The question here is at which share of Al replaced by Ga the volume per atom of AlCdSbTe (R3m) reaches 31.245 Å³, within 0.004 Å³. We answer it with PBEsol calculations in the unnamed code. The set of settings that can be run is fixed to 0, 33.3, 66.7 and 100 %.

Running at 0 % first, we obtain 31.373 Å³.

With the first run at the end of the range already too high, every remaining candidate lies on one side. The workflow picks 33.3 % and obtains 31.311 Å³.

Going by a straight line through the two latest results, the target should be at roughly 69 %. So we take 66.7 %, the nearest available, and obtain 31.244 Å³.

This is within the tolerance of the target, so the search stops here.